# Which of the crystals that contain oxygen has the wanted effective electron mass

We search 10 crystals that contain oxygen for an effective electron mass of 1.51 mₑ, within 0.05 mₑ. Candidates are calculated one by one with vdW-DF in SIESTA. Before these calculations, each structure was relaxed with PBE. Each candidate's band gap, taken from earlier calculations:

| candidate | structure | band gap (eV) |
|---|---|---|
| Hf3GeO8 | P-43m | 4.368 |
| YAl3O6 | C2/m | 4.699 |
| MgZn2O3 | Imm2 | 1.819 |
| ZrSn2Pb3O9 | Pmm2 | 1.351 |
| YScBi2O6 | P3m1 | 2.051 |
| Al3InO6 | Cm | 2.682 |
| LuScGe2O7 | C2 | 4.047 |
| PbZrO3 | Amm2 | 2.842 |
| LiTa2HO6 | R3 | 3.502 |
| NaAgGeO3 | Pmm2 | 0.587 |

Earlier results on crystals that contain oxygen show band gap and effective electron mass rising together in most cases. So a larger band gap points to a larger effective electron mass. The first candidate is YScBi2O6. Its effective electron mass comes out as 0.48 mₑ. This lies below the target. We move to a larger band gap and pick Hf3GeO8 (4.368 eV). It gives 1.56 mₑ. This crystal fits. No further candidate is needed.